Among 13 crystals of space group Pmmm, the aim was a maximum zone-centre phonon frequency without LO shift of 786.42 cm⁻¹ to within 20.00 cm⁻¹. Each candidate was calculated in turn with MACE-MPA-0 in MACE 0.3.16.

The table gives the mean atomic mass of each candidate, known in advance.

<table>
<tr><th>candidate</th><th>mean atomic mass (u)</th></tr>
<tr><td>Fe3Ni5Pt4</td><td>103</td></tr>
<tr><td>Fe3CoNi8</td><td>58</td></tr>
<tr><td>HfTi2TaSi4</td><td>71</td></tr>
<tr><td>BaSrHfSnO6</td><td>62</td></tr>
<tr><td>Mn5Fe3Co4</td><td>56</td></tr>
<tr><td>Fe3NiSi8</td><td>38</td></tr>
<tr><td>Ta2AuPd</td><td>166</td></tr>
<tr><td>Fe3Ni5PdPt3</td><td>96</td></tr>
<tr><td>SrCaZrMnO6</td><td>37</td></tr>
<tr><td>TiAlCoCu</td><td>49</td></tr>
<tr><td>Ag3Pt3Si2</td><td>121</td></tr>
<tr><td>NbMoB4</td><td>39</td></tr>
<tr><td>Ni3Pd</td><td>71</td></tr>
</table>

Among crystals of space group Pmmm, earlier results had shown that the maximum zone-centre phonon frequency without LO shift was mostly lower where the mean atomic mass was higher. We used this to pick candidates. The first candidate was HfTi2TaSi4, with a maximum zone-centre phonon frequency without LO shift of 371.24 cm⁻¹. This was too low, so the next candidate had a lower mean atomic mass: SrCaZrMnO6, at 37 u. It gave 776.83 cm⁻¹. This was the crystal the search had been looking for, found after two runs.